Calculations with G0W0@PBE in VASP 6.6.1 are used to find the biaxial strain in the (110) plane that gives KZnF3 (cubic perovskite) a band gap of 7.45 eV, with a tolerance of 0.01 eV. The geometries were taken from earlier relaxations with PBEsol. Runs are available at -1.2, 0, +1.2 and +2.4 % and at no intermediate or further settings.

The first run, at 0 %, gives 7.54 eV. The value is above the target, and the direction of change is not yet known, so a second run is done at +1.2 %, giving 7.45 eV. This is within the tolerance, so the search ends after two runs.